Using MACE with MACE-MPA-0, runs at several settings were made to find the thickness of a film with (001) faces at which the surface energy of TiCoSi (Pnma) is 2.776 J/m², within 0.001 J/m². Only the settings 3.4, 6.9, 10.3 and 13.8 Å were available for the runs.

The first run, at 6.9 Å, gives 2.744 J/m². This value is lower than the target, and to find out which way to go a second run was made at 13.8 Å, which gives 2.775 J/m². That is within the tolerance, so this run concluded the search.